This entry looks for the strain along [100] under uniaxial stress at which AgMo (Cmmm) has a uniaxial stress of −0.28 GPa, within 0.05 GPa. The runs use MACE-MPA-0 in MACE 0.3.16. Calculations can be run at -2.4, -1.2, +1.2 and +2.4 % and at no other settings.

The first run, at +1.2 %, gives 0.32 GPa. The last result was too high. The choice of the next setting follows from the fact that more stretching needs more tensile stress. That setting is −2.4 %. It yields −0.51 GPa.

A straight line through the last two runs reaches the target at about −1.4 %. The nearest available setting is −1.2 %. It gives −0.30 GPa. This lies close enough to the target of −0.28 GPa. The search stops after three runs.